Controlling the isotopically pure lattice thermal conductivity at 300 K of B3PN2 (I-4m2) through the strain along [100] under uniaxial stress

To determine the strain along [100] under uniaxial stress at which B3PN2 (I-4m2) attains an isotopically pure lattice thermal conductivity at 300 K of 98.73 W/(m K), within 3.00 W/(m K), a series of PET-OMat-S calculations was carried out in UPET 0.3.1. Only the settings 0, +1.5, +3 and +4.5 % can be examined, as the runs are restricted to these values.

At 0 %, the initial run yields 166.14 W/(m K). With the first run placed at one end of the range of settings and its result too high, the remaining candidates all lay on one side, and the following run, at +3 %, gave 121.09 W/(m K). According to a linear estimate from the last two runs, the target lies near +4.5 %. At +4.5 %, the nearest setting available, the calculation yields 99.47 W/(m K). This is close enough to the target of 98.73 W/(m K), and the search ended after three runs.